Target lattice parameter c of InS (Pnnm) via control of share of S replaced by Se

This search determines the share of S replaced by Se that brings the lattice parameter c of InS (Pnnm) to 4.0835 Å, within 0.0090 Å. Calculations use PBEsol and are performed in GPAW 26.7.0. Runs are available only at the following settings: 0, 12.5, 50, 75 and 100 %.

Run 1, at 50 %: 4.0296 Å.

The value is too low, and the direction of change is not yet known. A second run at 0 % gives 3.9418 Å.

A straight line through the last two runs reaches the target at about 81 %. The nearest available setting is 75 %, which gives 4.0776 Å.

The search is terminated: the tolerance is satisfied after three runs.